### Density of GaAs (zinc blende) as a function of strain along [110] under uniaxial stress

The aim is to find the strain along [110] under uniaxial stress at which GaAs (zinc blende) has a density of 5.38 g/cm³, within 0.01 g/cm³. Method: LDA in SIESTA. Runs are possible only at the following settings: -2.4, -1.2, 0, +1.2 and +2.4 %.

The first run, at 0 %, gives 5.35 g/cm³. So far the result is too low. Because stretching a crystal usually lowers its density, the search moves to -2.4 %, which gives 5.42 g/cm³. The last two results, joined by a straight line, hit the target at about -1.0 %. A run at -1.2 %, the nearest setting, gives 5.38 g/cm³. Close enough to the target. Search finished after three runs.